At which biaxial strain in the (001) plane does the density of TaNbAs2 (Imm2) reach 9.85 g/cm³, to within 0.01 g/cm³? Calculations with optB88-vdW in SIESTA answer this. Calculations are limited to -1, -0.5, 0, +0.5 and +1 %.

At −1 %, the first calculation gives 9.89 g/cm³.

The value so far is too high. Since stretching a crystal usually lowers its density, the next setting is −0.5 %, on the side this points to. It gives 9.85 g/cm³.

The result is within the tolerance. The search is complete after two runs.